**Searching among films with (010) faces for a given ionisation energy**

There are 14 films with (010) faces to choose from. We want one whose ionisation energy is 6.655 eV, within 0.090 eV, and we calculate one candidate at a time with optB88-vdW in CP2K 2026.2. A different method, PBEsol, was used to relax the structures first. Earlier calculations give the band gap of each candidate. The table below lists these values.

```
candidate        crystal structure                     film  band gap (eV)
Al2O3(010)                    Pbcn                    7.2 Å          2.421
Sc2AlIn2N5(010)               Imm2                    4.5 Å          0.989
YSc3InN5(010)                 Imm2                    9.2 Å          0.773
K4TeC4S3N4(010)                  –  13 Å, Te at the surface          3.554
PdSeS(010)                  Pca2_1                    5.7 Å          0.855
LiGaS2(010)                 Pna2_1                   11.8 Å          2.825
KCSN(010)                        –   13 Å, S at the surface          4.104
HfTiO4(010)                 P2_1/m                    3.8 Å          4.121
TiPdSi2(010)                Pmc2_1                    4.8 Å          0.198
BaH2(010)                     Pnma                    4.1 Å          2.783
MgZn3O4(010)                    Cm                    8.1 Å          1.739
K4SeC4S3N4(010)                  –  13 Å, Se at the surface          3.976
K4C4S3N4O(010)                   –   13 Å, O at the surface          4.185
ZnCd2Te3(010)                 Imm2                   13.5 Å          1.410
```

Earlier results for films with (010) faces show that those with a larger band gap mostly have a higher ionisation energy. We use this to guide the choice.

We start the search with PdSeS(010) and obtain 5.417 eV. The result falls short of the target. So we look for a larger band gap and take Al2O3(010), with 2.421 eV. Its result is 6.688 eV. The result lies within the tolerance, so we have found the crystal we wanted after two runs.